We want the biaxial strain in the (010) plane that brings the density of ScAlN2 (C2/m) to 4.16 g/cm³. A deviation of up to 0.01 g/cm³ is accepted. The runs use MACE-MPA-0+D3(BJ), in MACE. Calculations can be run at -1.6, -0.8, 0, +0.8 and +1.6 %, and at no other setting.

A first calculation at 0 % gives 4.21 g/cm³.

The current value is too high. It is known that stretching a crystal usually lowers its density. This points towards +0.8 %, which gives 4.16 g/cm³. That is close enough to 4.16 g/cm³. The search stops after two runs.